Our goal is a crystal with an ionisation energy of 5.764 eV, allowing 0.100 eV either way. There are 12 films that contain nitrogen to choose from, and each calculation, done with PBE in Quantum ESPRESSO, covers one of them. From earlier calculations we already know the band gap of every candidate:

| candidate | crystal structure | film | band gap (eV) |
|---|---|---|---|
| MgHfN2(110) | I-42d | 6.9 Å | 1.11 |
| HfAlN2F(11-20) | P-6m2 | 8.3 Å | 0.50 |
| ScAl4N5(10-10) | – | 14 Å, Sc at the surface | 1.64 |
| BaCSNCl(010) | P2_1/m | 4.6 Å | 4.21 |
| YN(110) | rock salt | 3.5 Å | 0.81 |
| Ca2NF(11-20) | R-3m | 7.1 Å | 0.93 |
| AlGa5N6(10-10) | P31m | 9.6 Å | 1.91 |
| TiHgN2(11-20) | P3m1 | 5.1 Å | 1.31 |
| ScAlGaN3(001) | – | 13 Å, Ga at the surface | 0.43 |
| Ge15As2N18(0001) | – | 8 Å, As at the surface | 0.93 |
| Li2Zn3InN3(110) | – | 10 Å, In at the surface | 0.87 |
| GaAlN2(010) | Pmc2_1 | 16.5 Å | 2.21 |

To choose the next candidate, we use a trend from earlier results for films that contain nitrogen: where the band gap is larger, the ionisation energy is mostly higher too.

As a first try we take Li2Zn3InN3(110). The calculated ionisation energy is 4.113 eV. Since the result is too low, GaAlN2(010) comes next. Its band gap of 2.21 eV is larger. The calculation gives 5.756 eV. This crystal meets the target, and we have found it after two runs.